Here there are 9 crystals of four elements, and the goal is the one whose formation energy comes to −0.40 eV/atom, within 0.08 eV/atom. Each candidate is calculated separately with PBE, using VASP. Each candidate's mean nearest-neighbour distance is already known from earlier calculations, and the table below lists them:

| candidate | mean nearest-neighbour distance (Å) |
|---|---|
| Al7Cu3Ir2Ru2 (P4mm) | 2.572 |
| Ag2SiPbS4 (C2/m) | 2.505 |
| RbKSr2Cl6 (Cmmm) | 2.982 |
| ZrHfTi2N2 (P2_1) | 2.147 |
| HfSiN2O (P2_1) | 1.751 |
| HgPb3Te2S2 (P4/mmm) | 3.032 |
| HfRuSn2O6 (Fm-3m) | 2.161 |
| BaNb2P2O11 (R-3m) | 1.745 |
| Y2MnFeO6 (P4/mmm) | 2.042 |

We lean on earlier results for crystals of four elements here, which show that those with a larger mean nearest-neighbour distance mostly also have a higher formation energy.

1. The first calculation is for HfSiN2O, and the result is −1.83 eV/atom.
2. We're below the target, so we pick Ag2SiPbS4, whose mean nearest-neighbour distance of 2.505 Å is larger. That gives −0.19 eV/atom.
3. We're above the target, so we pick HfRuSn2O6, whose mean nearest-neighbour distance of 2.161 Å is smaller. That gives −1.67 eV/atom.

Let me sum up where we are. The rule behind the search, together with the results in hand, narrows the mean nearest-neighbour distance of the crystal we need to the range from 2.161 Å to 2.505 Å. None of the remaining untried candidates sits inside it, so the search stops here. The closest value we saw was −0.19 eV/atom, and it belongs to Ag2SiPbS4.